The task is to find, among 8 crystals that contain caesium, one with a formation energy of -2.26 eV/atom to within 0.07 eV/atom. Candidates are calculated one by one with PBE in VASP.

For all candidates the mean atomic mass is available in advance:

| candidate | mean atomic mass (u) |
|---|---|
| CsLaBi (I4/mmm) | 160 |
| CsBiF6 (R-3) | 57 |
| CsSnPbCl5 (Fmmm) | 80 |
| Cs2CdClF3 (Immm) | 67 |
| Cs2Sn2I3Br3 (Pmmm) | 112 |
| CsGaTeS (Cc) | 91 |
| CsTiCl3 (P6_3/mmc) | 57 |
| CsK3Cd2Hg2Sb4 (Pm) | 114 |

In earlier results for crystals that contain caesium, those with a higher mean atomic mass have mostly shown a higher formation energy. The search makes use of this.

The first calculation, for Cs2Sn2I3Br3, yields -1.18 eV/atom. With the result above the target, CsBiF6 follows, having a mean atomic mass of 57 u, which is lower. Its result is -2.23 eV/atom. This crystal meets the target within the tolerance and is the one sought, found after two runs.